Adjusting the pressure to reach a set lattice parameter a in Al4NiRhMo2 (R-3m)

At which pressure does the lattice parameter a of Al4NiRhMo2 (R-3m) come to 4.166 Å, within 0.004 Å? This was determined from LDA calculations performed in SIESTA. Runs are available at 0, 4, 8 and 12 GPa and at no other settings.

The first calculation, at 0 GPa, gave 4.246 Å. The value obtained so far was too high. Since pressure usually shortens the lattice parameters, the next run used 8 GPa, which gave 4.189 Å.

From a linear estimate through the last two runs, the target should be reached at roughly 11.2 GPa. At 12 GPa, the closest accessible setting, the value was 4.164 Å. The result is within the tolerance, and no further runs were needed. In total the search took three runs.

The runs set out above are listed again below, in the order in which they were completed.

| pressure (GPa) | a (Å) |
|---|---|
| 0 | 4.246 |
| 8 | 4.189 |
| 12 | 4.164 |